# Searching crystals that contain tungsten for a target density of states near the Fermi level

Among 10 crystals that contain tungsten, we look for one with a density of states near the Fermi level of 0.25 states/eV per atom within 0.01 states/eV per atom. HSE06 calculations in the unnamed code handle one candidate after the other. All structures use geometries that r2SCAN relaxed beforehand. We already know the mean atomic mass of every candidate, as the following table shows.

| candidate | structure | mean atomic mass (u) |
|---|---|---|
| WB3 | R-3m | 54 |
| Ni2W | Cmcm | 100 |
| Nb3W5 | Im-3m | 150 |
| WMoSi2Ge2 | Cmmm | 80 |
| AlWMo2 | P4_2/mmc | 101 |
| Ta2NbW5 | I4/mmm | 172 |
| Pt2W | Cmcm | 191 |
| Ru3WSi2 | P4/mmm | 91 |
| Zr2WSi2 | P4/mbm | 84 |
| W2MoSi6 | Fmmm | 70 |

Earlier results for crystals that contain tungsten show that those with a higher mean atomic mass mostly have a higher density of states near the Fermi level. This guides the choice among the candidates.

1. The search begins with WMoSi2Ge2, which gives 0.06 states/eV per atom.
2. The result falls short of the target. We pick Ta2NbW5, with a higher mean atomic mass of 172 u, and obtain 0.39 states/eV per atom.
3. Too high, so we choose Nb3W5, whose mean atomic mass is lower at 150 u. Its result is 0.44 states/eV per atom.
4. The rule of thumb fails for Nb3W5, whose result moves away from the target. Other factors besides the mean atomic mass matter. Since the value is too high, we move to a lower mean atomic mass and calculate Ru3WSi2 (91 u), which yields 0.25 states/eV per atom.

This crystal reaches the target of 0.25 states/eV per atom within the tolerance, and the search stops.